Which of 13 crystals that contain cadmium reaches a formation energy of -1.33 eV/atom, within 0.06 eV/atom? PET-MAD-S 1.6 calculations in UPET test one candidate at a time.

The mean nearest-neighbour distance of every candidate is known from earlier calculations and listed below.

| candidate | structure | mean nearest-neighbour distance (Å) |
|---|---|---|
| MgZnCd2Te4 | P-4m2 | 2.756 |
| ScCd2 | cubic Laves | 3.017 |
| AlCd2Ag | F-43m | 2.923 |
| Mg3CdF8 | Pm-3m | 2.171 |
| Cd2NF | R-3m | 2.377 |
| MgCd3Se2S2 | P3m1 | 2.548 |
| Mg2Cd | antifluorite | 2.914 |
| Cd4Te2SeS | Pm | 2.652 |
| Mg4CdSe4S | Imm2 | 2.535 |
| MgCdHgS3 | P3m1 | 2.504 |
| Cd5Hg3SeS7 | R3m | 2.559 |
| Zn2Cd2SnTe5 | Cm | 2.733 |
| CdSiSbAs | I2_12_12_1 | 2.515 |

For crystals that contain cadmium, earlier results suggest that the formation energy is mostly higher where the mean nearest-neighbour distance is larger, so the choice follows the mean nearest-neighbour distance.

The first candidate, AlCd2Ag, gives 0.13 eV/atom. To come down, the next choice is Mg4CdSe4S, whose mean nearest-neighbour distance of 2.535 Å is smaller. It gives -1.36 eV/atom. The result meets the target of -1.33 eV/atom, which ends the search with this crystal.